## Volume per atom of Si9Sn5 (R3m) as a function of strain along [11-20] under uniaxial stress

The strain along [11-20] under uniaxial stress is sought at which the volume per atom of Si9Sn5 (R3m) comes to 25.048 Å³, within 0.030 Å³. The volume per atom is calculated with PET-OMAD-S in UPET 0.3.1. Runs can be made only at -2.4, -1.2, 0, +1.2 and +2.4 %.

First result, at 0 %, is 24.801 Å³. The value is too low. Given that stretching a crystal usually gives it more volume, the appropriate next setting is +2.4 %. The run with +2.4 % gives 25.046 Å³. The target is 25.048 Å³, and this result is within the tolerance. Total: two runs.